At which pressure does the lattice parameter c of CsKMgSe2 (P-4m2) reach 6.8148 Å, within 0.0200 Å? SevenNet-0+D3(BJ) calculations in SevenNet answer this. No setting other than 0, 1.5, 3 and 4.5 GPa can be run.

The run at 0 GPa comes first and returns 7.1894 Å.

The value so far is too high. Since pressure usually shortens the lattice parameters, the next setting is 1.5 GPa, which gives 7.0360 Å.

A straight line through the last two runs reaches the target near 3.7 GPa. The nearest available setting is 3 GPa, which gives 6.9209 Å.

A linear estimate based on the last two runs gives about 4.4 GPa. The closest setting available is 4.5 GPa, with 6.8214 Å.

The result is close enough to 6.8148 Å, and the search ends here.